At what share of Cu replaced by Ag does the Young's modulus of CuI (zinc blende) reach 21 GPa, to within 1 GPa? We answer this with calculations using PBEsol in VASP 6.6.1. We can carry out runs at 0, 25, 50, 75 and 100 % and at no other settings.

The search opens with a run at 0 %, which gives 45 GPa.

An extreme setting was used first, and it produced a value above what we want. The search can only go one way from there. The next run, with 25 %, gives 35 GPa.

By a straight-line estimate from the two latest runs, we need about 60 %. The closest setting is 50 %, which gives 28 GPa.

A linear estimate from the last two runs puts the target near 75 %. The nearest setting we can use is 75 %, and it gives 23 GPa.

The result has moved towards the target without reaching it, so we go further, to 100 %, and find 18 GPa.

The target of 21 GPa lies between the results for 75 % and 100 %, two neighbouring settings, but neither result is within the tolerance. The closer of the two is 75 %, with 23 GPa. A straight line between the two results reaches the target at about 85 %.